The aim was to find the pressure that brings the effective hole mass of MgGeO2 (C2/m) to 0.608 mₑ, within a tolerance of 0.005 mₑ, on the basis of LDA calculations carried out in CP2K. All calculations were carried out on structures that had been relaxed beforehand using rev-vdW-DF2. Runs can be carried out only at 0, 5, 10 and 20 GPa, with no intermediate settings.

Starting at 0 GPa, we obtain 0.684 mₑ.

With the first run placed at one end of the range of settings and its result too high, all remaining candidates lie on a single side. Among them, 5 GPa comes next, and it gives 0.625 mₑ.

Moving in the same direction to 20 GPa, since the last step had not gone far enough, we find 0.591 mₑ.

A straight line through the last two runs reaches the target at about 12.5 GPa. The nearest available setting is 10 GPa, which gives 0.606 mₑ.

Since this is within the tolerance, the search is complete after four runs.